# Reaching a set uniaxial stress in InMo3Se3 (P6_3/m) by changing the strain along [11-20] under uniaxial stress

For InMo3Se3 (P6_3/m), which strain along [11-20] under uniaxial stress brings the uniaxial stress to -0.651 GPa, within 0.090 GPa? We calculate it with PBE, using GPAW. The settings we can actually compute are -3, -1.5, +1.5 and +3 %, and no others.

Run one, at +1.5 %: 0.308 GPa. So far the result is too high. The physics helps here: more stretching needs more tensile stress. Following that, we run -3 % and obtain -0.815 GPa.

Since -3 % and +1.5 % bracket the target, the next run is at -1.5 %, between them: -0.376 GPa. -3 % and -1.5 % are neighbouring settings, and the target of -0.651 GPa lies between their results. Neither result is within the tolerance, though. The closer one is -3 %, at -0.815 GPa. A straight line between the two results reaches -0.651 GPa at about -2.4 %.